Among 11 crystals that contain titanium, I wanted to find one with a density of 2.86 g/cm³, allowing 0.30 g/cm³. Rather than calculating all of them, I computed the density with PBE in VASP for one candidate after another.

The following table shows the mean atomic mass for each candidate, known in advance.

| candidate | mean atomic mass (u) |
|---|---|
| TiH5 (I4/mmm) | 9 |
| BaTiH3 (cubic perovskite) | 38 |
| TiBrF3 (P6_3mc) | 37 |
| Ti5WC6 (P-3m1) | 41 |
| TiTl2Sb3 (P6/mmm) | 137 |
| TiBH (P6/mmm) | 20 |
| TiOs2 (fluorite) | 143 |
| ZrTiS3 (cubic perovskite) | 47 |
| Hf3Ti (Cu3Au type) | 146 |
| Cs3Ti (Cu3Au type) | 112 |
| Ti4B (Im-3m) | 40 |

For crystals that contain titanium, previous results indicate that the density is mostly higher when the mean atomic mass is higher. This tells me which candidate to take next.

For ZrTiS3, the first candidate, I obtain 4.00 g/cm³. Too high. The next choice is therefore TiBrF3, with a lower mean atomic mass of 37 u. Its result is 3.31 g/cm³. Since the value exceeds the target, the next candidate should have a lower mean atomic mass. I chose TiBH (20 u) and obtained 4.22 g/cm³. The result for TiBH does not follow the rule of thumb and lies further from the target. The mean atomic mass is therefore not the only factor, and I continue. Since the value exceeds the target, the next candidate should have a lower mean atomic mass. I chose TiH5 (9 u) and obtained 2.73 g/cm³. I stop here, since this crystal meets the target of 2.86 g/cm³.